### Target minimum direct gap of Rb5PI2 (P4/mmm) and the pressure that yields it

The aim is to find the pressure that brings the minimum direct gap of Rb5PI2 (P4/mmm) to 2.07 eV, within 0.03 eV. We answer this with PBE0@PBE in GPAW. The crystal structures come from a prior relaxation with PBE+D3(BJ). The available settings are limited to 0, 0.5, 1 and 2 GPa.

A first run at 0 GPa gives a value of 1.98 eV. The result at the extreme setting lies below the target, which leaves settings on a single side. Of these, 1 GPa is the next to run, and it returns 2.29 eV. The last two runs define a straight line that meets the target at about 0.29 GPa. We therefore calculate at 0.5 GPa, the nearest option, which gives 2.14 eV. No setting meets the tolerance. The target of 2.07 eV lies between the results for 0 GPa and 0.5 GPa, which are neighbouring settings, but neither result falls within the tolerance. The closer of the two is 0.5 GPa, with 2.14 eV. A linear interpolation between the two results reaches the target at about 0.28 GPa.

The following table collects every run from this section, in the order of execution.

```
pressure (GPa)	minimum direct gap (eV)
0	1.98
1	2.29
0.5	2.14
```